Tuning Ti3VO8 (Cmmm) to a wanted volume per atom by varying the biaxial strain in the (100) plane

At what biaxial strain in the (100) plane does Ti3VO8 (Cmmm) reach a volume per atom of 10.2 Å³, to within 0.1 Å³? Calculations with MACE-MPA-0 in MACE can settle this. The settings available are -2.4, -1.2, 0, +1.2 and +2.4 %. No other values can be run.

A first calculation at +1.2 % comes out at 10.8 Å³.
At this point the result is too high. The physics helps here: stretching a crystal usually gives it more volume. So 0 % is the sensible next step, and it returns 10.6 Å³.
A straight line through the last two runs reaches the target at about -2.4 %. The nearest available setting is -2.4 %, which gives 10.2 Å³.
That is within the tolerance, so the search stops here.